Which share of P replaced by Sb brings the volume per atom of AlP (zinc blende) to 22.3 Å³? We accept results within 0.5 Å³. Each run is done with CP2K at the PBE+D3(BJ) level. Runs are only possible at 0, 25, 50, 75 and 100 %.

We start at 50 %. The result is 24.4 Å³.

Too high so far. We do not yet know which way to move, so we test 0 %. This gives 20.3 Å³.

The last two runs suggest, by a straight line, a setting of about 24 %. The closest we can use is 25 %. It gives 22.3 Å³.

This matches 22.3 Å³ within the tolerance. No further runs are needed.